Here the task is to find, among 8 films that contain sulfur, a crystal whose work function is 3.94 eV, with a tolerance of 0.06 eV. Each candidate is calculated separately with PBE, running the unnamed code.

For each candidate the mean nearest-neighbour distance is already available from earlier calculations. I list them here.

```
candidate	crystal structure	film	mean nearest-neighbour distance (Å)
Ir5S2O8(100)	–	11 Å, S at the surface	2.01
Cd3TeS2(11-20)	P-3m1	6.0 Å	2.75
SnPb4S5(100)	I4/mmm	6.3 Å	2.75
CuAsS(010)	Pnma	3.8 Å	2.23
ZnCuS2(11-20)	P3m1	9.4 Å	2.25
TaTeS(001)	F-43m	5.3 Å	2.54
NaY2ScS4(010)	C2/m	5.8 Å	2.63
TiS(10-10)	NiAs type	5.6 Å	2.42
```

Earlier results tell me that, for films that contain sulfur, the work function mostly goes down when the mean nearest-neighbour distance goes up. This guides which candidate I try next. I start with Ir5S2O8(100), whose work function comes out at 5.36 eV. Too high, then. I move to TiS(10-10), whose mean nearest-neighbour distance is larger at 2.42 Å, and get 3.91 eV. That meets the target 3.94 eV within the tolerance, so the search ends with this crystal.